Using PET-OMAD-S in UPET, the Young's modulus is calculated for candidates from a set of 12 crystals that contain phosphorus, one after another, until one reaches 249 GPa within 8 GPa.

For each candidate, the formation energy has already been calculated. These values are given in the table that follows.

```
candidate	formation energy (eV/atom)
AlGaInP3 (P3m1)	-0.366
NaLiAsPN4 (I-4)	-0.449
TaNb2P3 (Fdd2)	-1.079
LuAlP2 (P3m1)	-0.656
Al2GaIn3P6 (P1)	-0.348
GaIn3Sb2AsP (Pmm2)	-0.122
Al4AsP3 (P3m1)	-0.525
Cu5PdAs2P2 (Fmm2)	0.060
Al3P2N (P3m1)	-0.585
TaNb3P4 (Pmm2)	-1.084
Al4SbAs2P (P-42m)	-0.354
AlGa2In3As3P3 (Cm)	-0.251
```

Earlier results for crystals that contain phosphorus indicate that the formation energy and the Young's modulus mostly move in opposite directions. Candidates with a higher formation energy are therefore expected to have a lower Young's modulus.

1. Starting with Al2GaIn3P6, the search obtains a Young's modulus of 89 GPa.
2. This is too low, so the next candidate should have a lower formation energy: TaNb3P4, with -1.084 eV/atom. It gives 248 GPa.

For TaNb3P4, the result of 248 GPa agrees with 249 GPa within the tolerance, completing the search after two runs.